This search targets a band gap of 3.188 eV, within 0.100 eV, among 14 crystals of space group I-4. Each candidate is calculated separately with PBE+D3(BJ) in GPAW. These calculations start from structures relaxed with PBE.

For all candidates, the mean atomic mass is available beforehand:

```
candidate   mean atomic mass (u)
ZnCdBi4S8                  90.73
Cu2ZnSnSe4                 78.38
K2ZnSiSe4                  60.94
Ag2GePbSe4                101.43
BeCdSn2P4                  60.34
K2CdSiSe4                  66.82
BAsO4                      24.95
Al2CdS4                    42.09
Be2SiGeAs4                 52.30
Au2GePbSe4                123.71
K2HgSiSe4                  77.84
Cu2GePbSe4                 90.35
Ga5As4P                    67.93
Ga2CdS4                    54.30
```

Guided by earlier results for crystals of space group I-4, in which the band gap is mostly smaller where the mean atomic mass is higher, the search proceeds accordingly. Starting with Cu2ZnSnSe4, we obtain a band gap of 0.000 eV. Too low: the next candidate needs a lower mean atomic mass. BAsO4, at 24.95 u, yields 4.499 eV. From a straight line through the latest two points, the target corresponds to a mean atomic mass of about 40.52 u. We calculate Al2CdS4 (42.09 u), the closest match, and obtain 2.694 eV. No remaining candidate has a mean atomic mass in the expected range of 24.95 u to 42.09 u, a range that follows from the results and the search rule together. The search therefore stops after three runs. The closest result is 2.694 eV, for Al2CdS4.